Finding a target bulk modulus among crystals of space group P6_3mc that contain selenium

Among 8 crystals of space group P6_3mc that contain selenium, we look for one with a bulk modulus of 51.2 GPa, within 0.7 GPa. We calculate candidates one by one with PBEsol in VASP. From earlier calculations, each candidate has the following formation energy:

```
candidate  formation energy (eV/atom)
ZnHgSe2                         -0.40
CuSeCN                           0.29
MgZnSe2                         -0.92
Hg2SeS                          -0.18
HgCdSe2                         -0.37
ZnSe                            -0.66
MgHgSe2                         -0.69
Sc2SeSO                         -2.34
```

For crystals of space group P6_3mc that contain selenium, earlier results link a higher formation energy to a lower bulk modulus in most cases. We let this steer the search.

The first candidate is CuSeCN. It gives 47.7 GPa. The result falls short, so we pick HgCdSe2, whose formation energy is lower at -0.37 eV/atom. We obtain 51.6 GPa. The result lies within the tolerance of the target, which makes this the crystal we seek.